**Finding the biaxial strain in the (11-20) plane at which SiGe3 (R3m) reaches a target volume per atom**

In this protocol the biaxial strain in the (11-20) plane is varied until the volume per atom of SiGe3 (R3m), calculated with SevenNet-0 in SevenNet 0.13.0, matches 22.050 Å³ within 0.060 Å³. Within the present set of calculations, the setting can take only the values -2.4, -1.2, 0, +1.2 and +2.4 %, and values in between are not accessible.

At 0 %, the starting point of the search, the result is 22.644 Å³.

As the current result is too high and stretching a crystal usually gives it more volume, the search continues on the side this indicates, with -2.4 %. That run gives 22.076 Å³.

This lies within the tolerance around the target of 22.050 Å³, so the search ends here after two runs.